This search looks for a crystal with a maximum zone-centre phonon frequency without LO shift of 318.8 cm⁻¹, within 30.0 cm⁻¹, among 11 crystals that contain cadmium. The maximum zone-centre phonon frequency without LO shift is calculated with PBE in VASP, one candidate at a time. Each candidate has a volume per atom from earlier calculations. These values are collected in the following table.

| candidate | structure | volume per atom (Å³) |
|---|---|---|
| LiCdPO4 | I-4 | 13.769 |
| BeCdSi2P4 | I-4 | 19.158 |
| MgZnCdO3 | Imm2 | 13.720 |
| MgCdS2 | P3m1 | 24.556 |
| CdF2 | P4_2/mnm | 16.130 |
| HgCdSe2 | Pmn2_1 | 30.368 |
| CdSiN2 | P3m1 | 12.496 |
| CdSeO4 | Cmcm | 15.254 |
| TaCd2BiO6 | R-3 | 14.206 |
| MnCdS2 | P-3m1 | 19.326 |
| ZnCd2S3 | P3m1 | 24.065 |

Earlier results cover crystals that contain cadmium. They show that a larger volume per atom mostly comes with a lower maximum zone-centre phonon frequency without LO shift. The workflow uses this to pick candidates.

The first candidate is CdSiN2. Its maximum zone-centre phonon frequency without LO shift comes out as 1039.7 cm⁻¹. This result is too high. The next candidate therefore has a larger volume per atom. It is ZnCd2S3, with a volume per atom of 24.065 Å³. Its result is 311.2 cm⁻¹. This crystal is the one that was looked for. The search ends here.